# Selection of a crystal with a given density from crystals that contain cobalt

It is to be determined which of 11 crystals that contain cobalt reaches a density of 8.5 g/cm³, with a tolerance of 0.4 g/cm³. The calculations are run one candidate at a time in VASP, with OFR2. Known values of mean atomic mass for all candidates are given in the following table.

```json
[
  {"candidate": "CoNiIrSi6 (P3m1)", "mean atomic mass (u)": 53},
  {"candidate": "MnFe2Co (P4/mmm)", "mean atomic mass (u)": 56},
  {"candidate": "NbCoGe (half-Heusler)", "mean atomic mass (u)": 75},
  {"candidate": "MnInCo2 (Heusler)", "mean atomic mass (u)": 72},
  {"candidate": "CoPt7 (Fm-3m)", "mean atomic mass (u)": 178},
  {"candidate": "CoPt (P4/mmm)", "mean atomic mass (u)": 127},
  {"candidate": "NbCoSi (half-Heusler)", "mean atomic mass (u)": 60},
  {"candidate": "GaCo (CsCl type)", "mean atomic mass (u)": 64},
  {"candidate": "V3Co (Pm-3n)", "mean atomic mass (u)": 53},
  {"candidate": "Nb4Co4SiGe3 (P-43m)", "mean atomic mass (u)": 71},
  {"candidate": "CoPtO2 (R-3m)", "mean atomic mass (u)": 72}
]
```

Among crystals that contain cobalt, a higher mean atomic mass has mostly been found together with a higher density in earlier results. The choice of the next candidate was guided by this.

A first calculation for V3Co yields 7.2 g/cm³. Since the value is too low, a higher mean atomic mass is looked for. NbCoSi (60 u) is chosen and gives 6.9 g/cm³. The result for NbCoSi moved away from the target, against the rule of thumb, so the mean atomic mass is not all that counts. The search is continued. With the result below the target, NbCoGe is calculated next, as its mean atomic mass of 75 u is higher. This yields 8.3 g/cm³. The target of 8.5 g/cm³ is met within the tolerance, so this crystal is the one that was looked for.